### Candidates from indium vacancies with a required defect formation energy

Which of 13 indium vacancies has a defect formation energy of 3.01 eV, within 0.06 eV? To find out, we calculate the defect formation energy of one candidate after another with PBE+D3(BJ) in GPAW. The following table lists the maximum shift of a host atom of each candidate, taken from earlier calculations.

| candidate | crystal structure | defect | max. shift of a host atom (Å) |
|---|---|---|---|
| In4Se3S | P3m1 | In vacancy (site 2 of 4), cell of 31 atoms | 1.33 |
| GaIn3Se4 | P3m1 | In vacancy (site 3 of 3), cell of 31 atoms | 1.35 |
| InSe | P-6m2 | In vacancy (site 2 of 2), cell of 31 atoms | 1.35 |
| Zn3In2S6 | P3m1 | In vacancy (6-fold site), cell of 32 atoms | 0.17 |
| Ga3InSe2S2 | P3m1 | In vacancy, cell of 31 atoms | 1.64 |
| GaIn3Se3S | P3m1 | In vacancy (site 1 of 3), cell of 31 atoms | 1.33 |
| GaInSe2 | R3m | In vacancy, cell of 27 atoms | 0.64 |
| GaInSeS | P3m1 | In vacancy (next to 1 In and 3 S), cell of 47 atoms | 1.37 |
| GaIn3Te2Se2 | P3m1 | In vacancy (site 3 of 3), cell of 31 atoms | 1.33 |
| Ga2In2TeSe3 | P3m1 | In vacancy (next to 1 Ga and 3 Te), cell of 31 atoms | 1.94 |
| Ga3InSe4 | P3m1 | In vacancy, −1% biaxial strain in the (0001) plane, cell of 31 atoms | 1.23 |
| Ga2InSe3 | P3m1 | In vacancy (site 2 of 2), cell of 35 atoms | 1.29 |
| GaIn3Se2S2 | P3m1 | In vacancy (next to 1 In and 3 Se), cell of 31 atoms | 1.23 |

Since earlier results for indium vacancies show that a larger maximum shift of a host atom mostly goes with a lower defect formation energy, the maximum shift of a host atom serves as a guide in this search.

A first calculation, for the In vacancy in GaIn3Se3S, yields 2.48 eV. To bring the value up, we go to a smaller maximum shift of a host atom. The candidate the In vacancy in GaIn3Se2S2, at 1.23 Å, gives 2.78 eV. Since the value is too low, the next candidate is the In vacancy in GaInSe2, with a smaller maximum shift of a host atom of 0.64 Å. Its result is 2.98 eV. This crystal therefore meets the requirement, which completes the search.